We want to find the strain along [010] under uniaxial stress that brings the mean nearest-neighbour distance of Ni3B (Pnma) to 2.012 Å, give or take 0.001 Å, using PBEsol in VASP 6.6.1. Runs can be done at -2.4, -1.2, 0, +1.2 and +2.4 %, but not at any setting in between or beyond.

A first calculation at −1.2 % yields 2.009 Å. That is too low, and one run does not show which way to go, so a second run is made at 0 %. It gives 2.006 Å. Drawing a straight line through the last two points puts the target near −2.4 %, so we run at −2.4 %, the closest setting available, and get 2.012 Å. This lies within the tolerance, and we stop here after three runs.